This search determines which of 9 crystals of space group I4_1/amd reaches a minimum direct gap of 3.35 eV within 0.20 eV. The minimum direct gap is obtained with r2SCAN in VASP 6.6.1, for one candidate per run.

For each candidate, the volume per atom from earlier calculations is as follows.

```json
[
  {"candidate": "LiLuO2", "volume per atom (Å³)": 11.9},
  {"candidate": "SiO2", "volume per atom (Å³)": 8.5},
  {"candidate": "ZnSnO2", "volume per atom (Å³)": 13.4},
  {"candidate": "CaHfN2", "volume per atom (Å³)": 12.9},
  {"candidate": "NaBiTe2", "volume per atom (Å³)": 32.5},
  {"candidate": "SnO2", "volume per atom (Å³)": 13.6},
  {"candidate": "LuVSe4", "volume per atom (Å³)": 26.8},
  {"candidate": "ZnCu2O4", "volume per atom (Å³)": 10.9},
  {"candidate": "GeO2", "volume per atom (Å³)": 10.5}
]
```

In earlier results for crystals of space group I4_1/amd, crystals with a larger volume per atom mostly had a smaller minimum direct gap, and this is used to direct the search.

Candidate 1: CaHfN2. Calculated minimum direct gap: 0.53 eV. Below target. Selecting a smaller volume per atom: SiO2, volume per atom 8.5 Å³, result 7.96 eV. Assuming a linear relation between the last two points gives 11.2 Å³. The remaining candidate closest to this in volume per atom is ZnCu2O4 (10.9 Å³). Its value is 0.72 eV. From a linear estimate, the target corresponds to a volume per atom near 10.0 Å³. GeO2, with 10.5 Å³, is the nearest remaining choice and gives 3.65 eV. Search terminated without result. From the results so far and the search rule, the sought crystal should have a volume per atom between 10.5 Å³ and 10.9 Å³. None of the untried candidates falls in this interval. Closest value obtained: 3.65 eV, for GeO2.